A hunt through crystals that contain copper for a given Sommerfeld coefficient

There are 9 crystals that contain copper to choose from. We want one with a Sommerfeld coefficient of 2.976 mJ/(K²·mol of atoms), give or take 0.100 mJ/(K²·mol of atoms). Each candidate is calculated in turn with PBEsol+DMFT in w2dynamics. The crystal structures were relaxed beforehand with a different method, r2SCAN. DMFT describes the paramagnet at 600 K. Past calculations have worked out the maximum instantaneous d-shell moment for each of these crystals. The table below collects them.

\begin{tabular}{lrr}
\hline
candidate & structure & max. instantaneous moment of a d shell (μB) \\
\hline
Ni3Cu3Sn2 & Pm & 0.96 \\
VZnCu2S4 & I-4 & 2.08 \\
Al2Ni2CuAg5 & Pm & 1.01 \\
Ti2Cu & I4/mmm & 1.67 \\
TiAlCu2 & P4/mmm & 1.70 \\
CuPtO2 & R-3m & 0.95 \\
NiCuAu2Sn4 & C2/m & 0.95 \\
NiCuAg2Sn4 & C2/m & 0.94 \\
AlNi2Cu & P4/mmm & 0.96 \\
\hline
\end{tabular}

Among crystals that contain copper, a larger maximum instantaneous d-shell moment mostly goes with a larger Sommerfeld coefficient, according to earlier results. The search uses this to pick the next candidate. First up is VZnCu2S4, with a Sommerfeld coefficient of 4.277 mJ/(K²·mol of atoms). That is too high. So the next crystal should have a smaller maximum instantaneous d-shell moment. We pick Ti2Cu, with 1.67 μB. It gives 1.313 mJ/(K²·mol of atoms). Too low. TiAlCu2 has a larger maximum instantaneous d-shell moment, namely 1.70 μB, so it comes next. It gives 2.944 mJ/(K²·mol of atoms). That matches the target of 2.976 mJ/(K²·mol of atoms). The search ends here, after three runs.